Among 10 crystals of space group P-3m1, a crystal with a formation energy of −2.216 eV/atom, within 0.090 eV/atom, is sought. Each formation energy comes from a PBEsol calculation in VASP 6.6.1, done one candidate after another.

Each candidate's mean atomic mass is known beforehand and shown in the table below.

| candidate | mean atomic mass (u) |
|---|---|
| SrZn2P2 | 56.07 |
| GaIn3Cu4O8 | 49.77 |
| AlInCu2O4 | 41.61 |
| LaFeO3 | 48.55 |
| TiV2Fe3 | 52.88 |
| LaAl2BiO6 | 49.78 |
| CaCd2As2 | 82.95 |
| BaZrP2O8 | 34.87 |
| Zr2ZnCu3 | 73.08 |
| SnPb2Te2Se | 144.55 |

Earlier results for crystals of space group P-3m1 show that those with a higher mean atomic mass mostly have a higher formation energy, and this guides the choice. Starting with SnPb2Te2Se, the formation energy comes out as −0.396 eV/atom. Since the result is too high, CaCd2As2 is chosen for its lower mean atomic mass (82.95 u). It gives −0.583 eV/atom. Too high. Next comes BaZrP2O8, whose mean atomic mass is lower at 34.87 u, and it gives −2.934 eV/atom. A straight line through the last two results puts the target at a mean atomic mass of about 49.55 u. Of those left, GaIn3Cu4O8 comes nearest (49.77 u), and it gives −1.207 eV/atom. From a linear estimate through the last two results, the target lies near a mean atomic mass of 41.06 u. The closest remaining candidate is AlInCu2O4, at 41.61 u, giving −1.572 eV/atom. After five runs, no crystal matching the target of −2.216 eV/atom was found. The results and the search rule place the required mean atomic mass between 34.87 u and 41.61 u. No remaining candidate lies in this interval. Closest so far: AlInCu2O4, with −1.572 eV/atom.